This entry seeks the biaxial strain in the (10-10) plane at which Al4GaInN6 (P3m1) has a density of 4.661 g/cm³. A deviation of 0.009 g/cm³ is accepted. The runs use LDA in VASP. The permitted settings are 0, +1, +2 and +3 %. Runs at other settings are not possible.

The first run, at +1 %, gives 4.603 g/cm³. The value so far is too low. It is known that stretching a crystal usually lowers its density. The next setting is chosen on the side this points to. That setting is 0 %. It gives 4.664 g/cm³.

This lies within the tolerance, and the search ends. A value of exactly 4.661 g/cm³ is expected near +0.05 %, by interpolation between the runs.